The task is to find the biaxial strain in the (110) plane at which NaPb3 (P4/mmm) has a density of 9.479 g/cm³, within 0.008 g/cm³. The calculations use PBEsol in VASP 6.6.1. Runs are possible only at -2.25, -1.5, -0.75 and 0 %.

The first run, at 0 %, gives 9.397 g/cm³. So far the value is too low. It is known that stretching a crystal usually lowers its density. This points to -0.75 % as the next setting. The result is 9.433 g/cm³. The linear estimate from the last two runs is about -1.71 %. The next run uses the nearest available setting, -1.5 %, and gives 9.474 g/cm³. The result is close enough to the target. No further runs are needed.